## ZrPI (single layer): the biaxial strain in its plane needed for a target minimum direct gap

Calculations with PBE in FLEUR MaX-R8.1 determine at which biaxial strain in its plane the minimum direct gap of ZrPI (single layer) reaches 1.887 eV, to within 0.007 eV. All calculations use structures previously relaxed with PBEsol. No setting other than 0, +1, +2 and +3 % can be run.

A first calculation at 0 % returns 1.869 eV. Since the first run sat at the edge of the available settings and fell short of the target, the search can move in one direction only. +1 % comes next and yields 1.902 eV. The settings 0 % and +1 % are neighbours, and the target of 1.887 eV falls between their results. Neither is within tolerance. The best available is +1 %, with 1.902 eV. Interpolation between the two suggests about +0.5 %.